## Matching a target density within a set of crystals that contain gallium

We want to find, among 11 crystals that contain gallium, one with a density of 10.489 g/cm³ (within 0.200 g/cm³). Each candidate is calculated in turn using PET-OMAD-S in UPET 0.3.1.

As a guide, the mean atomic mass of all candidates is listed here.

```
candidate   structure  mean atomic mass (u)
Ga4As3N         P-43m                    65
Al2GaB5N8          Pm                    18
GaInBP3          P3m1                    48
GaAuO2           R-3m                    75
AlGaIn2S6       P-6m2                    52
AlGaAsN        P222_1                    46
Sc2GaInN4        Fmmm                    41
Al2Ga6AsP7       P3m1                    48
Al3GaAu2         Pmmm                    91
GaPb2SbO6      P4/mmm                    70
GaInTe2        Pmn2_1                   110
```

Among crystals that contain gallium, the earlier results show a trend: a higher mean atomic mass mostly comes with a higher density. This tells us where to look.

1. For the first calculation I took Al2GaB5N8. The result is 3.916 g/cm³.
2. That falls short, so the next candidate is GaAuO2, with a higher mean atomic mass of 75 u. Its result is 10.378 g/cm³.

That is within tolerance, so this crystal is the answer to the search.